At which thickness of a film with (10-10) faces does the mean nearest-neighbour distance of VMoN2 (P6_3/mmc) reach 2.0421 Å, within 0.0020 Å? Calculations with PET-OMat-S in UPET answer this. Calculations are available only at the following settings: 4.8, 7.3, 9.7 and 12.1 Å.

At 9.7 Å, the result is 2.0564 Å. Since the result is too high and one run cannot tell the direction, a second run follows at 7.3 Å. It gives 2.0413 Å. Here the result meets the tolerance, and the search ends.